**Target maximum zone-centre phonon frequency without LO shift within crystals that contain gold**

Sought among 12 crystals that contain gold: a maximum zone-centre phonon frequency without LO shift of 347.0 cm⁻¹, within 10.0 cm⁻¹. Candidates are calculated one at a time with PBEsol in VASP 6.6.1. From previous calculations, the candidates have the following mean nearest-neighbour distances:

| candidate | mean nearest-neighbour distance (Å) |
|---|---|
| Au2PdSn (P-6m2) | 2.72 |
| InAuSn2 (P4/mmm) | 3.17 |
| Ni2AuSn (Heusler) | 2.64 |
| AuSbSe2 (P3m1) | 2.58 |
| ZnAu2SiS4 (I-4) | 2.25 |
| InCu2Au (P-3m1) | 2.66 |
| AgAuPd2 (Heusler) | 2.73 |
| Mn2Au (I4/mmm) | 2.66 |
| CdAuSn2 (P-3m1) | 2.82 |
| AlGaAu (P4mm) | 2.55 |
| CsAuSe (Cmcm) | 2.82 |
| AgAuO (Cmme) | 2.03 |

Earlier results for crystals that contain gold show that a larger mean nearest-neighbour distance mostly goes with a lower maximum zone-centre phonon frequency without LO shift. This guides the choice of candidates.

For InCu2Au, the first candidate, maximum zone-centre phonon frequency without LO shift is 216.0 cm⁻¹. Below the target, so a smaller mean nearest-neighbour distance is tried next. ZnAu2SiS4, at 2.25 Å, gives 468.1 cm⁻¹. Linear estimate for mean nearest-neighbour distance: about 2.45 Å. Next AlGaAu, the nearest remaining at 2.55 Å: 345.5 cm⁻¹. This crystal is the one looked for, and the search ends here.